The question is which of 9 crystals that contain antimony has a longitudinal speed of sound of 3.0 km/s, within 0.1 km/s. The longitudinal speed of sound is calculated with PBE+D3 in CP2K, one candidate at a time. Each candidate comes with a known mean atomic mass, listed here.

| candidate | mean atomic mass (u) |
|---|---|
| Al2Ga3Sb3P2 (Imm2) | 69.0 |
| Ga4SbP3 (P-43m) | 61.7 |
| AlBSbAs (R3m) | 58.6 |
| Al3InSb2As2 (Pmm2) | 73.6 |
| Al4SbAs3 (Amm2) | 56.8 |
| Al2SbAs (P-4m2) | 62.7 |
| GeSn2Sb (Cm) | 108.0 |
| In2Ag4SnSb (Pmm2) | 112.7 |
| LiSbTe2 (R-3m) | 96.0 |

Within crystals that contain antimony, those with a higher mean atomic mass have mostly shown a lower longitudinal speed of sound in earlier results, and the selection follows this rule.

1. For Ga4SbP3, the first candidate, the result is 5.3 km/s.
2. This is too high, so a crystal with a higher mean atomic mass is next: GeSn2Sb, with 108.0 u. It gives 3.4 km/s.
3. With the result above the target, the search moves to a higher mean atomic mass and takes In2Ag4SnSb (112.7 u), which gives 3.0 km/s.

This crystal meets the target of 3.0 km/s, so the search ends after three runs.